Matching a wanted mean nearest-neighbour distance in InSb (zinc blende) by changing the biaxial strain in the (001) plane

I search for the biaxial strain in the (001) plane that gives InSb (zinc blende) a mean nearest-neighbour distance of 2.8338 Å, within 0.0030 Å. The runs use PBEsol in GPAW. I can run the calculations at -1.5, 0, +1.5 and +3 % and at no other settings.

Starting at 0 %, I get a value of 2.8130 Å. So far the value comes out too low. I choose +1.5 % next because stretching a crystal usually moves its atoms apart, and it gives 2.8255 Å. From the last two runs, a linear estimate gives about +2.5 %. The nearest available setting is +3 %, and there I get 2.8386 Å. Although 2.8338 Å falls between the results for the neighbouring settings +1.5 % and +3 %, neither of them comes within the tolerance, so the search ends without a match. Of the two, +3 % comes closest with 2.8386 Å, and interpolating linearly between them puts the target near +2.5 %.